# Pressure as a handle on the density of AlCo (CsCl type)

The question is at which pressure the density of AlCo (CsCl type) reaches 6.32 g/cm³, within 0.01 g/cm³. I answered it with MEAM calculations in LAMMPS 22 Jul 2025. Only 0, 1.5, 3 and 6 GPa are available as settings for the runs, so intermediate values can't be checked directly.

Starting at 1.5 GPa, the result is 6.16 g/cm³. The value so far is too low. Since pressure raises the density, the next setting to try is 3 GPa, which gave 6.21 g/cm³.

From the last two runs, a linear estimate gives about 6.3 GPa. The next run is at 6 GPa, the closest setting available, and it gives 6.32 g/cm³. Good enough, as it's inside the tolerance, and the search ends there.